# Finding the pressure that gives CuWO4 (P-1) the wanted volume per atom

This section looks for the pressure that brings the volume per atom of CuWO4 (P-1) to 11.05 Å³ within 0.04 Å³. Each run is a PBEsol calculation in VASP 6.6.1. The available settings are 0, 1.5, 3 and 6 GPa. Nothing in between can be computed.

Starting at 1.5 GPa, we obtain 10.83 Å³.

The result so far is too low. Since pressure lowers the volume per atom, the next run uses 0 GPa, which gives 11.04 Å³. We stop at 0 GPa, where the value of 11.04 Å³ meets the target. In total we made two runs.